### Locating a target Fermi velocity within a set of crystals of the Cu3Au type

We sought which of 14 crystals of the Cu3Au type has a Fermi velocity of 8.529 ×10⁵ m/s, within 0.400 ×10⁵ m/s, calculating the Fermi velocity one candidate at a time with PBEsol in GPAW.

Earlier calculations provide the mean nearest-neighbour distance for every candidate, as summarized below.

```
candidate  mean nearest-neighbour distance (Å)
Mg3Ni                                     2.90
InAg3                                     2.92
Fe3Au                                     2.64
TaIr3                                     2.75
Mg3Bi                                     3.22
VRh3                                      2.66
Cd3Ni                                     2.88
CuSn3                                     3.17
TaAg3                                     2.89
YPt3                                      2.87
YGa3                                      2.98
ZrNi3                                     2.61
LiAl3                                     2.84
CaTl3                                     3.36
```

Among crystals of the Cu3Au type, a larger mean nearest-neighbour distance has mostly gone with a higher Fermi velocity in earlier results, and the choice of candidates is guided by this.

We began with Mg3Ni, whose Fermi velocity comes out as 7.402 ×10⁵ m/s.

As the result is too low, YGa3 was taken next because of its larger mean nearest-neighbour distance, 2.98 Å, and it gives 7.597 ×10⁵ m/s.

On a linear estimate from the two most recent results, the target corresponds to a mean nearest-neighbour distance near 3.36 Å. The closest remaining candidate is CaTl3, at 3.36 Å. Its result is 9.049 ×10⁵ m/s.

On a linear estimate, the target should be met at a mean nearest-neighbour distance near 3.22 Å. Mg3Bi, with a mean nearest-neighbour distance of 3.22 Å, is the nearest of the remaining crystals and gives 10.317 ×10⁵ m/s.

The value for Mg3Bi departs further from the target, against the expected trend, so the mean nearest-neighbour distance is evidently not the only factor. With the result above the target, we turned to CuSn3, whose mean nearest-neighbour distance of 3.17 Å is smaller, and found 8.490 ×10⁵ m/s.

This matches the target of 8.529 ×10⁵ m/s within the tolerance, so this crystal is the one in question.